With r2SCAN+D3(BJ) in VASP 6.6.1, the change in volume per atom of 11 point defects in crystals that contain selenium is calculated in turn to find one within 0.100 % of -0.568 %. The table lists the distance to the site's neighbours of each candidate from earlier calculations.

```
candidate	crystal structure	defect	mean distance to neighbours (Å)
W4TeSe7	Pm	25% Bi	2.94
Sb2Te2Se	R-3m	Bi-doped, cell of 35 atoms	3.05
TaWSe4	P-3m1	Cl-doped, cell of 36 atoms	2.53
Bi5SbTe5Se4	P3m1	8.33% I	3.22
WMoSeS3	P3m1	V-doped, cell of 24 atoms	2.36
WSeS	P6_3mc	P-doped, cell of 24 atoms	2.40
PtSnSe2S2	P3m1	16.7% Bi	2.76
TiSeS	P-3m1	Cl-doped, cell of 24 atoms	2.55
HfSeS	P-3m1	P-doped, cell of 24 atoms	2.53
W3MoTe4Se4	Pm	12.5% Br	2.60
Mo2SeS3	P-3m1	Bi-doped, cell of 36 atoms	2.89
```

Among point defects in crystals that contain selenium, a larger distance to the site's neighbours mostly goes with a larger change in volume per atom, according to earlier results. The search uses this.

Calculated first, Bi5SbTe5Se4 with 8.33% I gives 2.031 %. This is above the target. A candidate with a smaller distance to the site's neighbours should help, and Bi-doped Sb2Te2Se has one, at 3.05 Å. Its result is 0.498 %. A linear estimate from the last two results points to a distance to the site's neighbours of about 2.93 Å. The nearest remaining candidate is W4TeSe7 with 25% Bi, at 2.94 Å, which gives 10.358 %. Against the rule of thumb, W4TeSe7 with 25% Bi moved the result away from the target. The distance to the site's neighbours alone does not decide, and the search continues. To bring the value down toward the target, we take V-doped WMoSeS3, with a smaller distance to the site's neighbours of 2.36 Å. Its result is -1.100 %. Linear estimate from the last two results: a distance to the site's neighbours of about 2.39 Å. Next is P-doped WSeS, nearest at 2.40 Å, giving -0.563 %. That meets the target of -0.568 %, and the search stops after five runs.